Which of 9 crystals that contain sulfur has a formation energy of −0.6613 eV/atom, within 0.0400 eV/atom? We calculate the formation energy for one candidate at a time with LDA in CP2K.

The table below gives the volume per atom for each candidate, as obtained in earlier calculations.

```
candidate	structure	volume per atom (Å³)
SiTe3S	Cm	26.61
Mg5ZnSeS5	P2	22.30
ZnHgTeS	Pmm2	25.75
AlGaCu2S4	I-4	17.73
Zn2AlAgSO3	Cm	13.31
Mg5Te2Se2S	Imm2	27.79
In2CdS4	spinel	22.44
CdPbSeS	R3m	23.37
Zn3HgSe2S2	P3m1	21.68
```

Among crystals that contain sulfur, a larger volume per atom has mostly gone together with a higher formation energy in earlier results. This helps us decide which candidate to try. The first candidate is Zn2AlAgSO3, and its formation energy comes out as −1.5606 eV/atom. That is too low, so next comes a crystal with a larger volume per atom: Zn3HgSe2S2, whose volume per atom is 21.68 Å³. It gives −0.6367 eV/atom. So this is the crystal in question, and no further candidates need to be checked.